The question is which of 8 crystals of space group C2 that contain sulfur has a band gap of 1.8 eV, to within 0.1 eV. Candidates are calculated one after the other with HSEsol in VASP. The atomic positions and cell shapes had been optimised with PBEsol in advance. The mean atomic mass is already known for every candidate. The table below lists it.

```
candidate,mean atomic mass (u)
Nb2ZnCdS7,53
HfSnSe2S2,87
V2ZnCdS7,46
ZrHfSe2S2,82
Li6HS2Br,19
HfTiSe2S2,75
Li6HS2I,23
GeSnTe2S2,85
```

Among crystals of space group C2 that contain sulfur, a higher mean atomic mass mostly goes with a smaller value of the band gap, according to earlier results. The search uses this relation.

1. The first candidate is Li6HS2Br. Its band gap comes out as 4.1 eV.
2. Too high a value calls for a higher mean atomic mass. The candidate ZrHfSe2S2, with 82 u, is calculated next and gives 2.3 eV.
3. The target lies below this value. The next crystal should have a higher mean atomic mass, and HfSnSe2S2, at 87 u, is chosen. Its result is 1.8 eV.

With this result the sought crystal is found. The search is complete.